## Candidates among crystals that contain gallium for a specified band gap

I search 15 crystals that contain gallium for a band gap of 2.64 eV ± 0.10 eV, calculating one candidate after another with PBE in ABINIT 10.8.3. The geometries come from an earlier relaxation with PBEsol.

Each candidate's mean atomic mass is known in advance. The table gives it.

| candidate | structure | mean atomic mass (u) |
|---|---|---|
| Ga3InN4 | P3m1 | 47.5 |
| Al5GaSb6 | P3m1 | 77.9 |
| Al3Ga3Sb2As2P2 | Pm | 62.1 |
| Ga3NiRu2 | P-3m1 | 78.3 |
| GaInCu2O4 | P-3m1 | 47.0 |
| Al5GaP6 | Pm | 32.5 |
| AlGa9In2N12 | P31m | 43.8 |
| Sc7GaN8 | Pmm2 | 31.0 |
| MgBe9Ga2 | P-62m | 20.4 |
| AlGa2InS6 | R3 | 47.4 |
| Sc2GaIn2N5 | Imm2 | 45.9 |
| Sc3Al2GaN6 | Cm | 28.5 |
| GaInSbAs | P3m1 | 95.3 |
| GaN | zinc blende | 41.9 |
| SrGaGeH | P3m1 | 57.7 |

Earlier results for crystals that contain gallium show that those with a higher mean atomic mass mostly have a smaller band gap. I use this to guide the choice. I start with GaInSbAs, which gives 0.00 eV. The result is below the target. Next is Sc7GaN8, whose mean atomic mass is lower at 31.0 u. It gives 2.40 eV. The linear estimate from the last two runs is a mean atomic mass near 24.6 u. The closest remaining candidate is Sc3Al2GaN6, at 28.5 u. It gives 2.61 eV. This crystal meets the target, which ends the search after three runs.